**Tuning the maximum zone-centre phonon frequency without LO shift of CdSe (wurtzite) by biaxial strain in the (10-10) plane**

At which biaxial strain in the (10-10) plane does the maximum zone-centre phonon frequency without LO shift of CdSe (wurtzite) come to 184 cm⁻¹, within 1 cm⁻¹? We answer this with LDA calculations in CP2K 2026.2. Runs are available at -2, -1, 0, +1 and +2 % and at no other setting.

At +1 %, the first calculation yields 188 cm⁻¹.

Since the value exceeds the target and one run gives no direction, we add a run at +2 %. It returns 184 cm⁻¹. The result lies within the tolerance, which ends the search after two runs.